Calculations with PBEsol, run in the unnamed plane-wave code, are used to locate the pressure at which the lattice parameter b of NbBi2O6 (Pbca) comes to 5.114 Å, with a tolerance of 0.010 Å. Calculations are available at 0, 5, 10 and 20 GPa and at no other settings.

The first run, at 0 GPa, gives 5.415 Å. The value so far is too high. Since pressure usually shortens the lattice parameters, the next setting is 10 GPa, which gives 5.190 Å. The last step went in the right direction but not far enough, so the next run goes further, to 20 GPa. It gives 5.119 Å. Since this falls within the tolerance, the search is complete.